**Selecting from crystals that contain sulfur by their minimum direct gaps**

Calculations with DD-RSH-CAM, carried out in VASP for one candidate after another, are used to find which of 9 crystals that contain sulfur has a minimum direct gap of 5.890 eV within 0.100 eV. Before these calculations, all structures were relaxed with HSE06+D3.

Each candidate's mean atomic mass is known beforehand and appears in the table below.

| candidate | structure | mean atomic mass (u) |
|---|---|---|
| Zr3SeS5 | R3 | 56.99 |
| SiS2 | CdI2 type | 30.74 |
| H4CSN2 | Pnma | 9.51 |
| H2C5S2N2 | P2_1/c | 14.02 |
| AlSiPS | P3m1 | 29.53 |
| AlSnPS | P3m1 | 52.18 |
| AlS | P6_3/mmc | 29.52 |
| WS2 | R3m | 82.65 |
| AlGePS | P3m1 | 40.66 |

Previous results for crystals that contain sulfur indicate that a higher mean atomic mass mostly comes with a smaller minimum direct gap. Candidates are chosen with this in mind. The search starts with AlSiPS. Its minimum direct gap is 3.029 eV. With the last value too low, H4CSN2 is taken next, as its mean atomic mass (9.51 u) is lower. The calculation yields 6.529 eV. The linear estimate from the last two results is a mean atomic mass of about 13.17 u. Closest to this among those left is H2C5S2N2 at 14.02 u, giving 3.533 eV. No further candidate remains whose mean atomic mass lies between 9.51 u and 14.02 u, the range in which the results so far and the rule of the search locate a crystal with 5.890 eV. The best approach to it was made by H4CSN2, at 6.529 eV, and the search is concluded.